Setting the minimum direct gap of BaTiO3 (R3m) by adjusting the strain along [0001] under uniaxial stress

At which strain along [0001] under uniaxial stress does the minimum direct gap of BaTiO3 (R3m) come to 2.999 eV, within 0.007 eV? This is determined here with PBE calculations carried out in VASP. It should be kept in mind that the runs are restricted to the settings -1.5, -1, -0.5 and 0 %.

The first calculation, at 0 %, gives 3.042 eV. The search began at one of the two extreme settings, and the value obtained there was too high. This leaves only the settings on a single side as options, and -1 % was run next. It gave 2.950 eV. By a linear estimate from the two most recent runs, the target lies at about -0.47 %. The calculation at the nearest available setting, -0.5 %, gives 2.996 eV. This result lies close enough to the target, so no further runs are needed.